Calculations with PBEsol0 in VASP are used to determine the share of Hg replaced by Zn at which CdHg3S4 (P-43m) attains a band gap of 1.90 eV, to within 0.10 eV. It should be said that the structures were not relaxed in these calculations but had been relaxed beforehand with PBE. It should be kept in mind that the available settings are restricted to 0, 33.3, 66.7 and 100 %, and no calculation can be performed between or beyond them.

The search opens with a run at 100 %, which gives 3.40 eV.

The search began at an end of the available settings, where the result proved too high. With every remaining option on the opposite side, the natural next step was 33.3 %, and it produced 1.86 eV.

This lies within the tolerance, and the search ends here.